## Controlling the density of CsPbBr3 (cubic perovskite) through the pressure

To determine the pressure at which CsPbBr3 (cubic perovskite) attains a density of 4.66 g/cm³, within 0.02 g/cm³, a series of PBE calculations was carried out in ABINIT. Calculations are available only at 0, 0.5, 1 and 2 GPa, so the search is confined to these settings.

At 0 GPa, the initial run yields 4.44 g/cm³. Because pressure raises the density, a result that is too low points to the side of the range where 0.5 GPa lies, and the run at that setting gave 4.55 g/cm³. The straight line connecting the two latest results crosses the target at about 1.00 GPa, and the nearest available choice, 1 GPa, gives 4.66 g/cm³. This lies within the tolerance, and the search ended there.